### Finding the number of layers that gives MoSe2 (P6_3/mmc) a set ionisation energy

At which number of layers does the ionisation energy of MoSe2 (P6_3/mmc) come to 5.30 eV, within 0.02 eV? We find out with LDA in Quantum ESPRESSO. The geometries are those relaxed with PBE+D3(BJ), not with the method used for the values. We can run the calculation only at 1, 2, 3 and 5 layers.

Run one uses 1 layer and yields 5.56 eV. The first run used a setting at one end of the range and gave a value that is too high. Only settings on one side remain. The next run therefore uses 3 layers, which gives 5.22 eV. The target lies between the results at 1 layer and 3 layers. So we try 2 layers, between the two. It gives 5.30 eV. That is close enough to 5.30 eV, and we stop here after three runs.